## How the share of Ag replaced by K is chosen to give AgBr (rock salt) a wanted mean nearest-neighbour distance

The task is to find the share of Ag replaced by K at which AgBr (rock salt) has a mean nearest-neighbour distance of 3.1617 Å, within 0.0200 Å. For this, calculations are made with PBEsol in VASP. Runs are restricted to a fixed set of settings, namely 0, 25, 50, 75 and 100 %.

First, the calculation is run at 100 %, giving 3.2775 Å.

The first run was made at an end of the range, and the value obtained was too high. Only the settings on one side therefore remain, so 50 % is tried next. It gives 3.0266 Å.

If a straight line is drawn through the last two results, the target is reached at about 77 %. The run is made at the nearest available setting, 75 %, and gives 3.1529 Å.

The required accuracy has been reached, and the search is finished with three runs.